**Searching crystals that contain selenium for a wanted band gap**

Which of 9 crystals that contain selenium has a band gap of 1.99 eV, within 0.07 eV? To find out, we calculate the band gap with PBEsol in GPAW 26.7.0 with local orbitals, one candidate at a time. Keep in mind that a different method, r2SCAN, was used to relax the crystal structures before these calculations were done.

To guide the search, we can use the mean atomic mass of each candidate, which is already known and given in the table.

\begin{tabular}{lrr}
\hline
candidate & structure & mean atomic mass (u) \\
\hline
Si2Sn2Se7S & P1 & 73.20 \\
ZrGeSn2Se4S4 & C2 & 70.45 \\
Ge2SnTe2Se & P-3m1 & 99.69 \\
Na3Y3Se2S4 & P-1 & 51.82 \\
Ge6TeSe5 & Cm & 79.85 \\
Cu2SiSe3 & Cc & 65.35 \\
Ga2CuAuSe4 & I-4 & 89.48 \\
Zn2Cd2Te2SeS & Pmm2 & 90.23 \\
Ga2In2Te3Se & Pmm2 & 103.86 \\
\hline
\end{tabular}

For crystals that contain selenium, earlier results show that the mean atomic mass and the band gap mostly move in opposite directions, so that a higher mean atomic mass goes with a smaller band gap. We used this trend to pick the next candidate.

The first candidate is Zn2Cd2Te2SeS, and its band gap comes out as 0.44 eV. We need to bring the value up, so the next crystal should have a lower mean atomic mass. We pick Na3Y3Se2S4 (51.82 u) and get 2.03 eV. This crystal is therefore the one we set out to find, with 1.99 eV as the target, and no further candidates needed checking.